The task is to find the pressure at which MnCuO2 (P-1) has a maximum atomic spin moment of 3.347 μB. A result within 0.007 μB counts. We use PBEsol in VASP. Our choice is limited to 0, 2.5, 5 and 10 GPa. Any other setting is outside what we can compute.

We start at 0 GPa. The result is 3.474 μB.

We started at the extreme setting. The value was too high. So we can only move in one direction, and 2.5 GPa comes next. It gives 3.445 μB.

A linear estimate from the last two runs puts the target near 10.9 GPa. We take the closest setting we have, 10 GPa. The result is 3.342 μB.

That meets the tolerance. No further runs are needed.